A maximum zone-centre phonon frequency without LO shift of 265.52 cm⁻¹, within 8.00 cm⁻¹, is sought among 11 crystals of space group P4/nmm. The maximum zone-centre phonon frequency without LO shift of each candidate is obtained separately from a PET-OMat-S calculation in UPET. The following table gives, for each candidate, the volume per atom obtained in earlier calculations.

```
candidate,volume per atom (Å³)
NaTiAs,21.381
VSiGe,13.930
TiTaCu,15.733
MgMnSb2,22.093
ZrTiSi,17.695
KNaInHg,32.852
ThInTe,30.067
Al4CuRu,16.524
LaZn2GaAs,20.563
PtSO,12.876
TiCuMo,14.663
```

The choice is guided by earlier results for crystals of space group P4/nmm, in which the maximum zone-centre phonon frequency without LO shift mostly falls as the volume per atom rises.

First to be calculated is VSiGe, which comes out at 344.67 cm⁻¹.

The value is too high, which points to a larger volume per atom. The next choice, LaZn2GaAs at 20.563 Å³, yields 229.13 cm⁻¹.

The last two results, taken on a straight line, point to a volume per atom of about 18.474 Å³, so ZrTiSi is chosen, whose volume per atom of 17.695 Å³ is closest among those left. It gives 331.61 cm⁻¹.

The search ends here without a match. Taken together, the results so far and the rule that guided the search place the volume per atom of the wanted crystal between 17.695 Å³ and 20.563 Å³, yet none of the untried candidates falls in that range. The closest value found was that of LaZn2GaAs, at 229.13 cm⁻¹.